Searching crystals with the Heusler structure that contain tin for a given elastic constant C44

We're looking among 12 crystals with the Heusler structure that contain tin for one with an elastic constant C44 of 74 GPa, to within 3 GPa. We work through them one by one, using MACE-MPA-0 in MACE. Let's start from what we have: the volume per atom of every candidate, known from earlier calculations.

```
candidate	volume per atom (Å³)
Ni2AuSn	14.78
NiAg2Sn	17.23
Ni2AgSn	14.74
Li2LaSn	21.46
CuAg2Sn	17.94
Ni2MoSn	14.20
CuRu2Sn	15.00
LiPdSn2	19.78
MnNi2Sn	13.95
NiAu2Sn	17.32
FeRu2Sn	15.20
Ni2CuSn	13.33
```

Earlier results for crystals with the Heusler structure that contain tin show that those with a larger volume per atom mostly have a lower elastic constant C44. We can use that to guide the choice.

Our first calculation is for Ni2CuSn, and it gives 91 GPa.

The value being too high, the search turns to Ni2AgSn, which has a larger volume per atom (14.74 Å³). Its calculated value is 70 GPa.

Fitting a straight line through the last two results, we'd want a volume per atom of roughly 14.47 Å³. Ni2MoSn comes closest among the rest at 14.20 Å³. It gives 76 GPa.

This one meets the target of 74 GPa within the tolerance, which makes it the crystal we were after.